The task is to find a biaxial strain in the (11-20) plane for W4Mo3N7 (P-6m2). At that biaxial strain in the (11-20) plane, the in-plane stress should be 9.791 GPa, within 2.000 GPa. Calculations with r2SCAN in VASP answer this. The settings at which a calculation may be performed are restricted to -2.4, -1.2, +1.2 and +2.4 %.

The search begins at +2.4 %. There the value is 16.714 GPa. So far the result was too high. It is known that more stretching needs more tensile stress. That pointed to −1.2 % as the next setting. The run gave −9.730 GPa. Draw a straight line through the last two results. It meets the target near +1.5 %. The closest setting is +1.2 %, which gives 8.843 GPa. This is within the tolerance. The search ends here.